We search for the isotropic strain at which the band gap of LaAlO3 (R-3c) reaches 3.78 eV within 0.01 eV, computing each run with PBE in the unnamed plane-wave code. We restrict the calculations to the settings -3.97, 0, +0.34 and +1.09 %, since the setup admits no others.

We start at 0 % and obtain 4.02 eV. We are above the target and do not yet know the direction, so we probe +1.09 %. The result is 4.05 eV. The value moves away from the target, so we reverse direction and run at -3.97 %. We obtain 3.79 eV. This lies within the tolerance, and the search ends after three runs.

The table below lists all runs described above, in the order in which we make them.

| strain (%) | band gap (eV) |
|---|---|
| 0 | 4.02 |
| 1.09 | 4.05 |
| -3.97 | 3.79 |